Target: a volume per atom of 21.984 Å³ for Hf (hcp), within 0.040 Å³. Calculations with r2SCAN in VASP search over biaxial strain in the (10-10) plane. Runs can be made at -1.5, -0.75, 0, +0.75 and +1.5 % and at no other settings.

A first calculation at +0.75 % yields 22.421 Å³.
The current value is too high. As stretching a crystal usually gives it more volume, the search steps to 0 % and obtains 22.211 Å³.
A linear estimate from the last two runs puts the target near -0.81 %. The closest setting, -0.75 %, yields 21.999 Å³.
That is close enough to 21.984 Å³, within tolerance, so no further run is made.

Run log, in the order the calculations were made:

```
strain (%)  volume per atom (Å³)
0.75                      22.421
0                         22.211
-0.75                     21.999
```